A target density among crystals that contain sulfur

The question is which of 13 crystals that contain sulfur reaches a density of 5.0 g/cm³, with a tolerance of 0.1 g/cm³. LDA calculations in CP2K test one candidate at a time.

Each candidate comes with a known mean atomic mass:

| candidate | structure | mean atomic mass (u) |
|---|---|---|
| Sn3Se2S | Immm | 91.0 |
| In4TeSe2S | P3m1 | 97.1 |
| Sn2SeS | Amm2 | 87.1 |
| ZnGePbS4 | R3m | 67.6 |
| MnHgS2 | R3m | 79.9 |
| ZnHgS2 | P3m1 | 82.5 |
| GaGeSbS4 | I-4m2 | 56.1 |
| Al2SeS | P2_1/m | 41.2 |
| GeBi2Te2S2 | I-4m2 | 115.7 |
| Hg5Te2Se2S | Imm2 | 144.8 |
| PbSO | P4/nmm | 85.1 |
| In2GeTe3S | R3m | 102.4 |
| Zn2SeS | Cm | 60.4 |

Earlier results for crystals that contain sulfur show that those with a higher mean atomic mass mostly have a higher density, and this guides the choice.

1. First up is ZnHgS2, with a result of 6.4 g/cm³.
2. Since the value is too high, GaGeSbS4 follows, with its lower mean atomic mass of 56.1 u. The result is 4.6 g/cm³.
3. By a straight line through the last two results, the target lies at a mean atomic mass of roughly 62.0 u. Next is Zn2SeS (60.4 u), with a result of 5.0 g/cm³.

Its result matches the target of 5.0 g/cm³ within the tolerance, and the search stops after three runs.